## Finding the strain along [010] under uniaxial stress that gives MgSiO3 (Cmcm) its wanted band gap

We ask at which strain along [010] under uniaxial stress the band gap of MgSiO3 (Cmcm) reaches 6.04 eV, within 0.01 eV, and answer this with calculations using SCAN+rVV10 in VASP. We restrict the runs to -1, 0, +1 and +2 %, and no intermediate settings are computed.

We begin at +1 % and obtain 5.95 eV. This is too low, and a single run does not show which way to go, so a second run follows at -1 %. It gives 6.12 eV.

A straight line through the last two runs reaches the target at about -0.1 %. The nearest available setting is 0 %, and it gives 6.04 eV. With this result inside the tolerance, the search concludes.